We search for the biaxial strain in the (0001) plane that sets the volume per atom of Co2Ni3Cu2 (R3m) to 11.061 Å³ within 0.020 Å³. Each run uses EAM in LAMMPS. Calculations are available only at -3, -2, -1 and 0 %.

The first run, at 0 %, gives 11.227 Å³. The current result is too high. It is known that stretching a crystal usually gives it more volume. This points to -1 %, which yields 11.065 Å³. The target, 11.061 Å³, is thus met within the tolerance. In total the search took two runs.